**A search over the share of Br replaced by Cl for a given band gap of Rb2SnBr6 (Fm-3m)**

Task: find the share of Br replaced by Cl that gave Rb2SnBr6 (Fm-3m) a band gap of 1.31 eV, to within 0.07 eV. The calculations were done with PBEsol in VASP. Only 0, 33.3, 66.7, 83.3 and 100 % were open to calculation, so the answer had to be chosen from among these values.

At 83.3 %, the first calculation gave 2.06 eV.

As the first value was too high and its trend unknown, a second run was made at 66.7 %, which gave 1.85 eV.

A straight line through the last two runs reached the target at about 24 %. The nearest available setting was 33.3 %, which gave 1.34 eV.

The value was within the tolerance of the target, which ended the search.

For reference, the runs were tabulated as follows, in the sequence in which they were performed.

| share replaced (%) | band gap (eV) |
|---|---|
| 83.3 | 2.06 |
| 66.7 | 1.85 |
| 33.3 | 1.34 |